The task: find, among 15 crystals of space group P-3m1, a crystal whose band gap comes within 0.10 eV of 2.23 eV. Quantum ESPRESSO computes one candidate after the other with PBEsol. Earlier work has calculated the formation energy for all candidates. The table lists them.

```
candidate  formation energy (eV/atom)
SrCa2S3                         −2.21
In3Ni2                          −0.20
FeCo2                            0.05
Al3Co2                          −0.43
CsRbCl2                         −1.99
SrZn2P2                         −0.70
CaHg2Sb2                        −0.33
Hf2CN4                          −1.25
TaNbP2                          −0.78
Sr2CaO3                         −2.87
CaZn2P2                         −0.72
MgZn2P2                         −0.38
LaAl2Ge2                        −0.49
HfW2CN2                         −0.58
GaInAg2O4                       −1.13
```

Earlier results for crystals of space group P-3m1 show that those with a higher formation energy mostly have a smaller band gap. This trend guides the choice of candidates. We begin with FeCo2, which gives 0.00 eV. That is too low, so we pick a crystal with a lower formation energy: GaInAg2O4, with −1.13 eV/atom. It gives 0.39 eV. To raise the value, we try SrCa2S3, with a formation energy of −2.21 eV/atom, which is lower. It returns 2.17 eV. This crystal fits the target, and the search finishes after three runs.